The task is to find the strain along the line at right angles to a shortest lattice vector under uniaxial stress at which WS2 (single layer) has a band gap of 1.85 eV. A result within 0.01 eV counts. We use PBE in FLEUR. The structures used here were not relaxed with the same method. They had been relaxed with PBEsol first. The answer must come from the settings we can actually run. Those are 0, +0.5, +1 and +2 %, and only those.

We begin with a run at 0 %. It returns 1.95 eV. We started at the extreme setting. The value was too high. So we can only move in one direction, and +0.5 % comes next. It gives 1.92 eV.

A linear estimate from the last two runs puts the target near +1.67 %. We take the closest setting we have, +2 %. The result is 1.85 eV. That meets the tolerance. No further runs are needed.